We look for a crystal with a formation energy of -2.57 eV/atom, within 0.09 eV/atom, among 8 crystals that contain zinc. Each candidate is calculated separately with SevenNet-0, using SevenNet.

The volume per atom of each candidate is already known from earlier calculations and is listed in the table below.

```
candidate   structure  volume per atom (Å³)
ScZn2Al3O8       R-3m                  10.3
Sc2Zn2O5     P6_3/mmc                  12.7
Zn2CdHgS4        P3m1                  23.3
ZnBeS2           R-3m                  14.4
Zn5CdO6          P3m1                  13.1
MgZnF4        P-42_1m                  11.8
ZnInNiAs         P3m1                  17.9
ZnBeSe2         I-42d                  20.4
```

The search is guided by a trend seen in earlier results for crystals that contain zinc, where a larger volume per atom mostly comes with a higher formation energy.

The first candidate is ScZn2Al3O8, and its formation energy comes out as -2.70 eV/atom. The result lies below the target, so the next choice is MgZnF4, with a larger volume per atom of 11.8 Å³. This gives -2.90 eV/atom. The result for MgZnF4 moved away from the target, contrary to the rule of thumb, so the volume per atom is evidently not all that counts. The search continues. As the result falls short of the target, we turn to a crystal with a larger volume per atom, namely Zn5CdO6 (13.1 Å³), which yields -1.37 eV/atom. A straight line through the last two results puts the target at a volume per atom of about 12.1 Å³. Of the crystals left, Sc2Zn2O5 comes nearest (12.7 Å³), and it gives -2.56 eV/atom. This is the crystal the search was looking for, so no further candidates need to be checked.